Finding the share of W replaced by Mo at which W3Si5Ge (Cm) reaches a target lattice parameter b

For W3Si5Ge (Cm), we look for the share of W replaced by Mo that gives a lattice parameter b of 3.215 Å within 0.001 Å. Each run is a calculation with PBEsol in GPAW 26.7.0. Each run must use one of the following settings: 0, 33.3, 66.7 and 100 %.

At 33.3 %, the calculation yields 3.219 Å. The result exceeds the target. With only one run, the direction is not yet known, so 100 % is tried next, giving 3.211 Å.

According to a straight line through the last two points, the target lies at roughly 67 %. At 66.7 %, the nearest available setting, the value is 3.215 Å. The result falls within the tolerance, and the search stops after three runs.